Our target is a maximum zone-centre phonon frequency without LO shift of 792.9 cm⁻¹ for TiO2 (rutile), within 3.0 cm⁻¹. We vary the biaxial strain in the (001) plane and calculate each setting with PBEsol in VASP 6.6.1. Here the calculation accepts only a few settings, namely -1.5, -0.75, 0, +0.75 and +1.5 %.

A first calculation at −0.75 % gives 807.6 cm⁻¹. The value lies above the target. A single run gives no direction, so we add a second run at −1.5 %, which gives 822.1 cm⁻¹. The last two runs, joined by a straight line, put the target at about +0.01 %. We take 0 % as the nearest setting and find 793.8 cm⁻¹. We are now within the tolerance, so no further run is needed. The search takes three runs in total.